From a set of 10 crystals that contain arsenic, a crystal with a Young's modulus of 85.1 GPa, within 1.0 GPa, is to be found. For this, GFN1-xTB calculations in tblite are carried out on one candidate after another. For each candidate, the volume per atom has already been calculated. The values are as follows.

| candidate | structure | volume per atom (Å³) |
|---|---|---|
| Al2InAsP4 | P3m1 | 22.37 |
| Al2In2AsP3 | Cmm2 | 23.70 |
| Al5GaAs3P3 | P31m | 21.67 |
| Ga2InAs3 | P3m1 | 24.55 |
| Ga4SbAsP2 | I-42m | 24.28 |
| Al2In5As3P4 | R3m | 25.02 |
| Al4Ga3InAs2P6 | Cm | 22.36 |
| B4AsP3 | I-42m | 12.25 |
| Ga5SbAs4 | Cm | 25.00 |
| Al6SbAs3P2 | P31m | 21.93 |

Earlier results for crystals that contain arsenic show that those with a larger volume per atom mostly have a lower Young's modulus. This guides the choice of candidates.

The first crystal taken up is Ga2InAs3, and its Young's modulus is found to be 62.2 GPa. To bring the result up, a candidate with a smaller volume per atom is needed. The next calculation is for Al2In2AsP3, with a volume per atom of 23.70 Å³, and gives 62.4 GPa. As the value is too low, a candidate with a smaller volume per atom is selected, namely Al4Ga3InAs2P6, with 22.36 Å³. Its result is 85.2 GPa. With this result inside the tolerance, the search identifies this crystal as the one sought.